We search 14 crystals that contain cobalt for one with a maximum zone-centre phonon frequency without LO shift of 437 cm⁻¹, within 10 cm⁻¹. One candidate at a time is calculated with PBE in VASP 6.6.1.

Before choosing, we collect what is already known. Earlier calculations provide the mean nearest-neighbour distance for each candidate:

```json
[
  {"candidate": "TaCo2Ag (Heusler)", "mean nearest-neighbour distance (Å)": 2.612},
  {"candidate": "Zn2CoAu (P4/mmm)", "mean nearest-neighbour distance (Å)": 2.585},
  {"candidate": "MnCoNiRu (Pmmm)", "mean nearest-neighbour distance (Å)": 2.545},
  {"candidate": "CoAgO2 (R-3m)", "mean nearest-neighbour distance (Å)": 2.111},
  {"candidate": "Al3Co (P-3m1)", "mean nearest-neighbour distance (Å)": 2.540},
  {"candidate": "FeCo2Ge (Heusler)", "mean nearest-neighbour distance (Å)": 2.484},
  {"candidate": "ZnFeCo2 (P4/mmm)", "mean nearest-neighbour distance (Å)": 2.452},
  {"candidate": "HfCo3P2 (P6/mmm)", "mean nearest-neighbour distance (Å)": 2.348},
  {"candidate": "Zr2Co2BiSb (R3m)", "mean nearest-neighbour distance (Å)": 2.629},
  {"candidate": "FeCo (CsCl type)", "mean nearest-neighbour distance (Å)": 2.462},
  {"candidate": "CoSO4 (Cmcm)", "mean nearest-neighbour distance (Å)": 1.575},
  {"candidate": "CoSi2 (fluorite)", "mean nearest-neighbour distance (Å)": 2.319},
  {"candidate": "TiCoSb (half-Heusler)", "mean nearest-neighbour distance (Å)": 2.550},
  {"candidate": "Fe3Co2Ni (P4/mmm)", "mean nearest-neighbour distance (Å)": 2.457}
]
```

Earlier results for crystals that contain cobalt show that those with a larger mean nearest-neighbour distance mostly have a lower maximum zone-centre phonon frequency without LO shift. This rule guides the choice of the next candidate.

The first candidate is FeCo. Its maximum zone-centre phonon frequency without LO shift comes out as 240 cm⁻¹.

To raise the result, we choose a smaller mean nearest-neighbour distance. The candidate HfCo3P2 (2.348 Å) gives 437 cm⁻¹.

The value is within the tolerance. This crystal is therefore the one sought, and the search ends after two runs.